**Tuning the volume per atom of TiCoNiSi6 (I4mm) by strain along [100] under uniaxial stress**

For TiCoNiSi6 (I4mm), the volume per atom should reach 14.450 Å³, give or take 0.010 Å³. The setting varied is the strain along [100] under uniaxial stress, and each run uses PBE in VASP 6.6.1. Runs are available only at the following settings: 0, +1.5, +3 and +4.5 %.

At 0 %, the starting point, the result is 14.267 Å³. Going to +3 % is the natural next step, because the value is too low and stretching a crystal usually gives it more volume. The run at +3 % gives 14.455 Å³.

That is within the tolerance, so the search ends here. An interpolation between the runs puts the point of exactly 14.450 Å³ at about +2.92 %.